At which biaxial strain in the (100) plane does the density of Si2Ge3Pb (Cm) reach 5.49 g/cm³, within 0.01 g/cm³? Calculations with PBEsol in the unnamed code answer this. For this question the available settings are 0, +0.75, +1.5 and +2.25 %, and the answer must be drawn from among them.

The search starts at +1.5 %, where the calculation gives 5.41 g/cm³. It helps here to recall that stretching a crystal usually lowers its density. The value obtained so far is too low, so the next run uses +0.75 %, on the side this indicates, and yields 5.45 g/cm³.

A straight line through the last two runs reaches the target at about 0.00 %. The nearest setting available is 0 %, which gives 5.49 g/cm³. The result meets the target of 5.49 g/cm³ within the tolerance, which ends the search after three runs.